### Which of the crystals of four elements has the wanted effective electron mass

Problem: which of the 12 crystals of four elements has an effective electron mass of 0.309 mₑ, to within 0.020 mₑ? The effective electron mass is calculated with PBE in CP2K 2026.2, one candidate at a time. Structural relaxation had been carried out beforehand with PBEsol.

We begin with the minimum direct gap of each candidate, known from earlier calculations.

| candidate | minimum direct gap (eV) |
|---|---|
| AlGaIn2S6 (Cm) | 1.63 |
| HfTiPb2O6 (Fm-3m) | 2.49 |
| La2ScAlO6 (Fm-3m) | 3.04 |
| Y3Sc2InN6 (P3m1) | 0.98 |
| La2ScGaO6 (Fm-3m) | 3.01 |
| AlGaIn2S6 (P-6m2) | 0.42 |
| SrCa2Ti3O9 (Amm2) | 2.33 |
| HfSiSn2O8 (I-4) | 2.40 |
| AlIn5As2P4 (Cm) | 0.66 |
| Ta2NbSbO10 (Pmm2) | 1.68 |
| TaAlGe2O6 (Fm-3m) | 2.08 |
| Ba2SrHf3O9 (Cmmm) | 3.98 |

Earlier results suggest that, for crystals of four elements, a larger minimum direct gap usually comes with a larger effective electron mass, so we choose accordingly.

Candidate 1 is La2ScGaO6, with an effective electron mass of 0.463 mₑ.

Above target, so the next candidate has a smaller minimum direct gap. This is HfSiSn2O8, at 2.40 eV, giving 0.326 mₑ.

This crystal therefore meets the requirement, which ends the search.